PBE calculations in CP2K 2026.2 are used to find the pressure at which the volume per atom of NbAlO4 (P-4m2) equals 9.771 Å³ to within 0.020 Å³. Runs are available at 0, 2, 4, 6 and 8 GPa and at no other settings.

The first run, at 0 GPa, gives 10.088 Å³.
The value obtained so far is too high. Since pressure lowers the volume per atom, the next run uses 2 GPa, which gives 9.975 Å³.
The linear estimate from the last two runs is about 5.6 GPa. The nearest setting we can use is 6 GPa, and it gives 9.762 Å³.
That is within the tolerance, and the search stops here, after three runs in total.